We look among 13 crystals that contain titanium for a formation energy of −0.43 eV/atom, within 0.07 eV/atom. The formation energy is computed for a single candidate at a time, using PET-MAD-S 1.6 in UPET. Past calculations have worked out the mean nearest-neighbour distance for each of these crystals. The table below collects them.

```
candidate          mean nearest-neighbour distance (Å)
HfTiSi2 (Pmn2_1)                                2.5108
TiTa2N3 (I4/mmm)                                2.1137
TiInN2 (P4/mmm)                                 2.2201
HfTi4N5 (Immm)                                  2.1240
ZrTi2C3 (I4/mmm)                                2.1556
Zr2TiN (P6_3/mmc)                               2.4807
Ti2Al2CN (Imm2)                                 2.0371
Ti2TaC3 (P-3m1)                                 2.1853
TiTaMo2 (P2/m)                                  2.7259
Zr3Hf2TiN6 (Cm)                                 2.2256
TiVSi2 (Immm)                                   2.5479
TiAl4W (Amm2)                                   2.6642
Zr3HfTiN5 (Cm)                                  2.2248
```

For crystals that contain titanium, earlier results point one way. When the mean nearest-neighbour distance is larger, the formation energy is mostly higher too. That helps decide which candidate to try. First up is TiInN2, with a formation energy of −0.70 eV/atom. That is too low. So the next crystal should have a larger mean nearest-neighbour distance. We pick Zr3HfTiN5, with 2.2248 Å. It gives −1.95 eV/atom. Against expectation, Zr3HfTiN5 moved the value away from the target. The mean nearest-neighbour distance is only part of the story. We keep looking. To bring the value up, we need a larger mean nearest-neighbour distance. TiTaMo2 has 2.7259 Å and gives −0.10 eV/atom. Draw a straight line through the last two points. It reaches the target at a mean nearest-neighbour distance of roughly 2.6365 Å. TiAl4W, at 2.6642 Å, is the closest match left. It gives −0.27 eV/atom. A linear estimate points to a mean nearest-neighbour distance near 2.6061 Å. The nearest remaining candidate is TiVSi2, with 2.5479 Å. Its result is −0.41 eV/atom. That is close enough to −0.43 eV/atom. The search among the crystals ends here.